We vary the share of Au replaced by Cd for Au2P3 (C2/m). The goal is a mean nearest-neighbour distance of 2.35 Å, within 0.01 Å. The calculations use PBEsol in GPAW 26.7.0. Only a fixed set of settings is available. These are 0, 25, 50, 75 and 100 %.

A first run at 25 % gives 2.29 Å.

This value is too low. One run does not show which way to go. So we make a second run at 75 %. It gives 2.35 Å. The result agrees with 2.35 Å within the tolerance. The search ends after two runs.